This section determines the biaxial strain in the (0001) plane that brings the volume per atom of C (P6_3/mmc) to 8.525 Å³ within 0.030 Å³. The calculations use rev-vdW-DF2 in VASP. We can run the calculation only at -1, 0, +1 and +2 %.

The search opens with a run at +2 %. It yields 9.126 Å³. So far the value is too high. Given that stretching a crystal usually gives it more volume, the search turns to 0 %, where the calculation yields 8.738 Å³. A straight line through the two latest runs meets the target near -1.1 %. The closest setting on offer is -1 %. It returns 8.545 Å³. The value falls within the tolerance, which concludes the search.

All runs from the preceding discussion appear in the table below in the order of their execution.

| strain (%) | volume per atom (Å³) |
|---|---|
| 2 | 9.126 |
| 0 | 8.738 |
| -1 | 8.545 |